**Crystals that contain indium: locating a target band gap**

The target is a band gap of 0.44 eV, within 0.09 eV, among 10 crystals that contain indium. Each candidate is calculated in turn with PBE, using VASP. Structural relaxation preceded these calculations and was done with LDA.

Each candidate's mean atomic mass, known beforehand, is given in the following table.

```
candidate     structure  mean atomic mass (u)
In2AsP             P3m1                  83.9
Sc2AlGaIn2N6         C2                  41.7
GaInCo4           P-6m2                  70.0
YInN2              R-3m                  57.9
Ga2InP3              Cc                  57.9
AlIn2Sb3           P3m1                 103.7
GaInNi4           P-6m2                  69.9
ScAlInN3           C2/m                  38.1
GaInP2           Pmn2_1                  61.6
InAlSb2             R3m                  96.3
```

In earlier results for crystals that contain indium, crystals whose mean atomic mass is higher mostly had a smaller band gap. The search follows this rule within the family.

For InAlSb2, the first candidate, the calculation gives 0.72 eV. With the result too high, AlIn2Sb3 is chosen for its higher mean atomic mass of 103.7 u. It returns 0.45 eV. Here the crystal that was looked for is found, and no further candidates are needed.